This section identifies which of 8 crystals that contain nitrogen has a minimum direct gap of 2.16 eV, within 0.20 eV. We calculated candidates one by one with RPBE+D3 in GPAW. Structural relaxation had been done with PBEsol before these calculations. The mean atomic mass of each candidate is known and given in the table.

| candidate | structure | mean atomic mass (u) |
|---|---|---|
| AlIn2N3 | Imm2 | 49.77 |
| Si3N4 | P6_3/m | 20.04 |
| Sn3N4 | P6_3/m | 58.88 |
| AlGa2N3 | Imm2 | 34.74 |
| GaAlN2 | Cm | 31.18 |
| BN | wurtzite | 12.41 |
| Ge3N4 | P6_3/m | 39.13 |
| AlBAsN | R3m | 31.68 |

The choice of candidates followed a trend from earlier results for crystals that contain nitrogen. In these, the minimum direct gap mostly falls as the mean atomic mass rises.

The first candidate is GaAlN2. Its minimum direct gap is 3.11 eV.

The result exceeds the target. AlGa2N3, with its higher mean atomic mass of 34.74 u, gives 2.59 eV.

A straight line through the last two results points to a mean atomic mass near 37.68 u. The nearest candidate left is Ge3N4 (39.13 u), and it gives 2.23 eV.

It is therefore the crystal we were looking for. The search took three runs.